At which biaxial strain in the (001) plane does the volume per atom of ScInN2 (Pmm2) reach 12.04 Å³ within 0.02 Å³? Determined by calculations with PBEsol in VASP. The available settings are limited to -1.5, -0.75, 0, +0.75 and +1.5 %.

Run 1 at 0 %: 11.91 Å³.

It is known that stretching a crystal usually gives it more volume. With the value too low, this favours +0.75 %, which gives 12.03 Å³. That matches 12.04 Å³ within tolerance, and the search stops here, after two runs.